PtIrSi2 (P2_1/m): matching a target surface energy by varying the thickness of a film with (010) faces

The question was at which thickness of a film with (010) faces the surface energy of PtIrSi2 (P2_1/m) reached 1.888 J/m², within 0.010 J/m². We answered it with PBE calculations in VASP. Runs were possible only at 3.6, 5.4, 7.2 and 8.9 Å.

First we tried 3.6 Å. That gave 1.359 J/m².
The first run sat at the edge of the available settings, and its value came out too low. That left one side to search. 5.4 Å came next and gave 1.801 J/m².
The last step went the right way but not far enough. The next run was at 8.9 Å. It gave 1.882 J/m².
That met the tolerance. The search was over after three runs.